**Search over pressure for a wanted longitudinal speed of sound of GaN (wurtzite)**

At which pressure does the longitudinal speed of sound of GaN (wurtzite) reach 7.61 km/s within 0.02 km/s? Determined by calculations with PBEsol in VASP 6.6.1. Of all settings, only 0, 4, 8 and 12 GPa can be used for runs.

Starting at 4 GPa, the result is 7.50 km/s.

The value is too low, and the direction is not yet known. A second run at 8 GPa gives 7.61 km/s.

The search is complete after two runs, as this result lies within tolerance.